### Band gap of YAlO3 (R-3c) as a function of biaxial strain in the (0001) plane

At which biaxial strain in the (0001) plane does YAlO3 (R-3c) reach a band gap of 5.19 eV, within 0.03 eV? This is determined by calculations with PBE in CP2K 2026.2. Runs exist for -1.5, 0, +1.5 and +3 % only. Other settings are not covered.

The first run, at 0 %, gives 5.07 eV. Since the result falls short of the target and one run cannot show the trend, -1.5 % is tried next. Result: 5.17 eV. That lies within the tolerance, so no further runs are made.